Finding the biaxial strain in the (001) plane that gives MgF2 (rutile) a chosen band gap

At which biaxial strain in the (001) plane does the band gap of MgF2 (rutile) reach 6.979 eV, within 0.010 eV? Calculations with PBE in Quantum ESPRESSO answer this. Calculations are available only at the following settings: -2, -1, 0, +1 and +2 %.

We start at +1 % and obtain 6.804 eV. The result is too low, but one run says nothing about the direction. A second run at +2 % gives 6.731 eV. A straight line through the last two runs reaches the target at about -1.4 %. The nearest available setting is -1 %, which gives 6.947 eV. The direction was right, but the step was too small. A run further on, at -2 %, gives 7.016 eV. The results for -2 % and -1 % enclose the target of 6.979 eV. These two settings are neighbours, so there is nothing in between to try, and neither result lies within the tolerance. The closest result is the one for -1 %, namely 6.947 eV. On a straight line between the two, the target corresponds to roughly -1.5 %.